Crystals of space group P1: screening by band gap

Among 15 crystals of space group P1, one with a band gap of 2.887 eV within 0.200 eV is sought. PBE calculations in the unnamed code treat one candidate at a time.

Candidates listed with their known mean atomic mass:

| candidate | mean atomic mass (u) |
|---|---|
| SiPb11 | 192.3 |
| Ca2Al7GaO14 | 23.4 |
| SiGe4SnN8 | 39.2 |
| Ta5NbCN2 | 115.3 |
| YScSiGeO7 | 31.5 |
| Si3GeSn2C4 | 44.2 |
| ZrWO5 | 50.7 |
| SiGe2SnO8 | 35.0 |
| SiSn3Se7S | 80.8 |
| GaAuGeTe3Se | 114.4 |
| Al2Ga2SiGeO10 | 28.4 |
| YAl6InO12 | 27.9 |
| GaAuGeTeSe3 | 100.5 |
| Zn4SiGe2SnN8 | 41.6 |
| GaInSiGeO7 | 36.1 |

Earlier results for crystals of space group P1 show that those with a higher mean atomic mass mostly have a smaller band gap. This trend guides the choice of candidates, and it applies only to crystals of space group P1.

1. Starting with YAl6InO12, the calculated band gap is 3.438 eV.
2. The result exceeds the target. Next is Si3GeSn2C4, whose mean atomic mass is higher at 44.2 u, and it gives 0.816 eV.
3. Linear estimate: a mean atomic mass of about 31.3 u. The nearest remaining candidate, YScSiGeO7 (31.5 u), gives 4.520 eV.
4. The last two results, joined by a straight line, point to a mean atomic mass of about 37.1 u. Of the remaining crystals, GaInSiGeO7 (36.1 u) is nearest, with 2.541 eV.
5. The next candidate, SiGe2SnO8, has a lower mean atomic mass of 35.0 u and gives 2.972 eV.

The value lies within the tolerance, so this crystal is the answer to the search.